At which biaxial strain in the (0001) plane does the volume per atom of Na2LiBr2Cl (P3m1) reach 23.3 Å³, within 0.1 Å³? PBE calculations in Quantum ESPRESSO 7.5 are used to find out. No settings other than -3, -2, -1 and 0 % can be run.

Starting from 0 % gives 23.9 Å³. The value so far is too high. Since stretching a crystal usually gives it more volume, the next run uses −1 %, which gives 23.6 Å³.

A straight line through the two latest results crosses the target at roughly −2.0 %. With −2 % as the nearest available setting, the run gives 23.3 Å³. With the result this close to 23.3 Å³, within the tolerance, no further runs are needed. The search took three runs.